The goal is a crystal with a density of states near the Fermi level of 0.519 states/eV per atom, within 0.020 states/eV per atom. The candidates are 12 crystals of space group P4/mmm that contain lead. We compute them one after another with r2SCAN in GPAW 26.7.0. Earlier calculations give the mean nearest-neighbour distance of each candidate, as listed below.

| candidate | mean nearest-neighbour distance (Å) |
|---|---|
| TaRuPb2O6 | 2.1242 |
| CaSnPb2 | 3.4339 |
| PbP | 2.8691 |
| BaMg2Pb | 3.3428 |
| SnPb | 3.0956 |
| PtPb3TeSe3 | 2.9479 |
| Ba2SnPbO6 | 2.2540 |
| PbSbNO2 | 2.1850 |
| NaLaPb2O6 | 2.2667 |
| ZrRuPb2O6 | 2.1643 |
| ZnPbTeS | 2.8651 |
| CaMg2Pb | 3.1704 |

The choice of candidates follows a trend in earlier results for crystals of space group P4/mmm that contain lead. There, a larger mean nearest-neighbour distance mostly comes with a higher density of states near the Fermi level.

Our first candidate, Ba2SnPbO6, yields 0.178 states/eV per atom.

This falls short of the target. The next candidate has a larger mean nearest-neighbour distance. We choose CaMg2Pb, with 3.1704 Å, which yields 0.526 states/eV per atom.

This crystal is therefore the one sought, and the search ends.